The question is which pressure gives Co3NiSi8 (Cmmm) a lattice parameter c of 3.809 Å, to within 0.005 Å. I answered it with PBE calculations in SIESTA. Runs are only available at 0, 5, 10 and 15 GPa.

First run at 15 GPa, result 3.717 Å.

Pressure usually shortens the lattice parameters. With the current value too low, that points to 5 GPa, and the run there gives 3.775 Å.

A straight line through the last two runs reaches the target at about −0.9 GPa. The nearest available setting is 0 GPa, which gives 3.809 Å.

That is within the tolerance, so the search stops here.